Problem: among 11 crystals that contain lead, find one with a density within 0.1 g/cm³ of 7.7 g/cm³. Method: PET-OMat-S, in UPET 0.3.1, calculating one candidate after another. The table below lists the candidates with their mean atomic mass, which is already known.

| candidate | mean atomic mass (u) |
|---|---|
| Si3PbC4 (P3m1) | 42.4 |
| Ge15Pb (P3m1) | 81.0 |
| Ni3Pb2 (R-3m) | 118.1 |
| KNaPb7 (P3m1) | 168.1 |
| SnPb (P4/nmm) | 163.0 |
| PbCO3 (Pnma) | 53.4 |
| HgPbSeS (P4/mmm) | 129.7 |
| La3Pb (Cu3Au type) | 156.0 |
| Pb2SeS (Pmmn) | 131.4 |
| SnPb2SeS2 (I4mm) | 112.7 |
| MgZnPb6Te8 (P2/m) | 147.1 |

For crystals that contain lead, earlier results suggest that the density tends to be higher when the mean atomic mass is higher. We let this guide the search.

We start with Ge15Pb. The calculation gives 5.4 g/cm³. Too low. We therefore choose Pb2SeS, whose mean atomic mass is higher (131.4 u), and find 7.6 g/cm³. Since this crystal meets the target, the search is finished after two runs.